Screening of films with (11-20) faces for a wanted electron affinity

The search concerns 13 films with (11-20) faces, of which one with an electron affinity of 3.43 eV (within 0.06 eV) is wanted. Each electron affinity is calculated separately with PBEsol in GPAW 26.7.0. Earlier calculations give the following values of the band gap for the candidates.

| candidate | crystal structure | film | band gap (eV) |
|---|---|---|---|
| AlAs(11-20) | wurtzite | 8.0 Å | 1.621 |
| ZnCdHgTe3(11-20) | P3m1 | 4.5 Å | 1.829 |
| Al2CS(11-20) | P3m1 | 3.4 Å | 1.816 |
| AlGaInAs3(11-20) | P3m1 | 4.1 Å | 1.652 |
| AlInSe3(11-20) | R3c | 13.3 Å | 0.860 |
| Mg3HgTe3S(11-20) | P3m1 | 4.5 Å | 2.432 |
| ScAl2B3N6(11-20) | – | 9 Å, Sc at the surface | 2.106 |
| Si(11-20) | P6_3/mmc | 5.7 Å, H-capped | 2.090 |
| ZnHgS2(11-20) | P3m1 | 3.9 Å | 2.220 |
| K3Ag2Bi5S10(11-20) | – | 10 Å, Ag at the surface | 0.720 |
| CuCl(11-20) | wurtzite | 7.5 Å | 1.354 |
| AlBSbAs(11-20) | P3m1 | 7.5 Å | 0.223 |
| ZnSiCS(11-20) | R3m | 9.9 Å | 1.016 |

For films with (11-20) faces, a larger band gap has mostly been found together with a smaller electron affinity. The next candidate is chosen on this basis.

1. For ZnSiCS(11-20), taken first, the electron affinity is found to be 4.01 eV.
2. As the value is too high, CuCl(11-20) is calculated next, its band gap being larger at 1.354 eV. The result is 3.99 eV.
3. Since the target has been exceeded, Al2CS(11-20) is chosen for its larger band gap of 1.816 eV, and it gives 3.52 eV.
4. A band gap of about 1.904 eV is estimated for the target by a straight line through the last two points. ZnCdHgTe3(11-20), with 1.829 eV, comes nearest and yields 3.43 eV.

The crystal sought is thus found after four runs.